Searching crystals that contain silicon for a given effective hole mass

The candidates are 9 crystals that contain silicon. The goal is an effective hole mass of 0.257 mₑ, within 0.060 mₑ. Each candidate is calculated separately with PBE in VASP. The following table lists the band gap of each candidate. These values come from earlier calculations.

| candidate | band gap (eV) |
|---|---|
| Si3Ge (Cm) | 0.329 |
| Si4Ge (C2/m) | 0.601 |
| Cd2SiSnN4 (Pc) | 0.611 |
| ZrSiSn2O8 (C2/m) | 2.147 |
| Hf2PdPtSiGe (Pmm2) | 0.694 |
| CaSiGe2S5 (Cm) | 0.546 |
| Si3GeO8 (Immm) | 3.519 |
| SiGeSn2O8 (C2/m) | 1.114 |
| SiCO4 (P321) | 5.630 |

Among crystals that contain silicon, a larger band gap mostly goes with a larger effective hole mass. The search uses this to choose the next candidate.

The search starts with ZrSiSn2O8. The result is 1.752 mₑ. The result lies above the target. The search moves to a smaller band gap. The next candidate is Si3Ge, with 0.329 eV. It yields 0.260 mₑ. Its result matches the target of 0.257 mₑ within the tolerance. This crystal is the one sought.